Ru (hcp): finding the pressure that gives the wanted density

Goal for Ru (hcp): find the pressure that gives a density of 12.779 g/cm³, to within 0.020 g/cm³. Runs are done in the unnamed plane-wave code at the PBEsol level. The available settings are 0, 2.5, 5, 7.5 and 10 GPa, and no others can be run.

Run 1, at 0 GPa, yields 12.602 g/cm³. Current value too low. As pressure raises the density, 5 GPa is the setting to try now. It gives 12.778 g/cm³. This meets the target of 12.779 g/cm³. Search ends.